**Pressure needed for a given lattice parameter a in BiSe (rock salt)**

At what pressure is the lattice parameter a of BiSe (rock salt) equal to 6.161 Å, within 0.005 Å? PBE calculations in ABINIT give the answer. Calculations can be done at 0, 1, 2 and 3 GPa and at no other setting.

The first run, at 3 GPa, gives 6.064 Å. 2 GPa comes next, because pressure usually shortens the lattice parameters and the value so far is too low. It gives 6.094 Å. A straight line through the last two runs reaches the target at about -0.2 GPa. The nearest available setting is 0 GPa, which gives 6.163 Å. This meets the target of 6.161 Å within the tolerance, and the search ends after three runs.